**Search among crystals that contain zirconium for a given formation energy**

Task: among 13 crystals that contain zirconium, find one with a formation energy of -0.7827 eV/atom (tolerance 0.1000 eV/atom). Method: LDA, in the unnamed code, one candidate per run. Values of mean nearest-neighbour distance from earlier calculations are as follows.

\begin{tabular}{lrr}
\hline
candidate & structure & mean nearest-neighbour distance (Å) \\
\hline
PbZrO3 & P4mm & 2.1164 \\
Zr3Nb3C4 & P3m1 & 2.1920 \\
Zr3HfS8 & P-4m2 & 2.5162 \\
ZrTiSiN & R3m & 2.2555 \\
SrCaZrTiO6 & P-42\_1m & 2.0675 \\
Cs2ZrI5Br & I4mm & 3.0162 \\
ZrSiGe2O8 & C2/m & 1.8323 \\
Zr2HfWF12 & R-3m & 2.0166 \\
SrZrAl2O6 & I-42m & 1.9583 \\
BaCaZr2O6 & P4/mmm & 2.2086 \\
NaLaZr2O6 & Amm2 & 2.1081 \\
Zr4W3MoSi8 & Pm & 2.4586 \\
Zr3TiO8 & P4/mmm & 2.1392 \\
\hline
\end{tabular}

Trend for crystals that contain zirconium from earlier results: larger mean nearest-neighbour distance, mostly higher formation energy. The candidates are chosen accordingly.

1. Starting with ZrSiGe2O8, the formation energy comes out as -2.6420 eV/atom.
2. Too low. Next candidate, larger in mean nearest-neighbour distance: ZrTiSiN (2.2555 Å), with -1.3048 eV/atom.
3. The linear estimate for the mean nearest-neighbour distance is about 2.4207 Å, and of the remaining candidates Zr4W3MoSi8 comes nearest, with 2.4586 Å. It gives -0.4870 eV/atom.

No crystal found. The mean nearest-neighbour distance sought lies between 2.2555 Å and 2.4586 Å, as follows from the results so far and the rule guiding the search. None of the remaining untried candidates has a mean nearest-neighbour distance there. Closest value: -0.4870 eV/atom, for Zr4W3MoSi8.